The aim is the pressure that brings the mean nearest-neighbour distance of MgAu (CsCl type) to 2.81 Å within 0.01 Å. The calculations use MACE-MPA-0 in MACE 0.3.16. Calculations are available only at 0, 4, 8 and 12 GPa.

The first run, at 0 GPa, gives 2.86 Å.

The value so far is too high. Since pressure usually brings the atoms closer together, the next run used 4 GPa, which gave 2.81 Å. The target of 2.81 Å is thus met within the tolerance, and the search stops here.